The strain along [100] under uniaxial stress at which the minimum direct gap of SiGeO4 (P2_1/c) reaches 2.833 eV within 0.006 eV is sought. It is determined by PBE calculations with ABINIT. The settings available for runs are limited to -1, -0.5, 0, +0.5 and +1 %.

A first run is made at 0 %, giving 2.800 eV. The value is too low. To find which way to go, a run at -0.5 % is made, giving 2.829 eV. This is within the tolerance, and the search ends.